## Finding the share of Ni replaced by Fe that gives YNi5 (P6/mmm) a chosen lattice parameter a

I want to find the share of Ni replaced by Fe at which YNi5 (P6/mmm) has a lattice parameter a of 4.8926 Å, within 0.0020 Å. For this I use SevenNet-0 in SevenNet. The runs I have available cover 0, 3.33, 6.67 and 10 % and nothing in between.

My first calculation is at 0 %. It gives 4.8771 Å. My first run used a setting at one end of the range, and the value came out too low. That leaves settings on one side only, so I try 3.33 % next, which gives 4.8925 Å. This is close enough to the target of 4.8926 Å, and the search ends after two runs.